Task: among 13 crystals of three elements, find one with a density of 2.19 g/cm³ to within 0.20 g/cm³. Candidates are calculated one after another with optB88-vdW in SIESTA 5.4.2.

We already have the mean atomic mass for all candidates, listed here:

\begin{tabular}{lrr}
\hline
candidate & structure & mean atomic mass (u) \\
\hline
ZrHfCl6 & P-31m & 60.30 \\
MoSnS4 & P-6m2 & 57.15 \\
SiGeO4 & P-3m1 & 27.45 \\
AgH2N & P4\_2/ncm & 30.97 \\
AlBN2 & P-6m2 & 16.45 \\
Nb4P2O & P-6m2 & 64.22 \\
AlCu2Ag & R3m & 65.49 \\
Mg14AlSb & P-6m2 & 30.56 \\
NbRuSb & half-Heusler & 105.25 \\
MgZnO2 & R-3m & 30.42 \\
TiBr2F2 & Cmmm & 49.13 \\
SrCaF4 & R-3m & 33.95 \\
CrMoO6 & Amm2 & 30.49 \\
\hline
\end{tabular}

Earlier results for crystals of three elements show that those with a higher mean atomic mass mostly have a higher density, which helps pick the next candidate.

Run 1 is MoSnS4, and the density comes out as 4.63 g/cm³. Since the value exceeds the target, the next candidate is SiGeO4, whose mean atomic mass is lower at 27.45 u. Its result is 2.32 g/cm³. This is the crystal we were looking for, found after two runs.